## Finding the pressure that gives Si2GeSnO8 (Immm) the lattice parameter b I want

Which pressure brings the lattice parameter b of Si2GeSnO8 (Immm) to 6.0890 Å, within 0.0050 Å, can be answered with PBEsol calculations in SIESTA 5.4.2, and that is what was done here. Runs are only possible at 0, 3, 6, 9 and 12 GPa, so the answer has to come from one of those settings.

The first run, at 0 GPa, gives 6.1707 Å. Because pressure usually shortens the lattice parameters, a result that is too high points toward 6 GPa. Running that setting gives 6.1163 Å. From a straight line through the last two runs, the target should be met at around 9.0 GPa. The closest setting is 9 GPa, and it gives 6.0915 Å. That meets the target: at 9 GPa the value is 6.0915 Å, after three runs in total.

All of the runs mentioned so far are collected below, in the order in which they were made.

| pressure (GPa) | b (Å) |
|---|---|
| 0 | 6.1707 |
| 6 | 6.1163 |
| 9 | 6.0915 |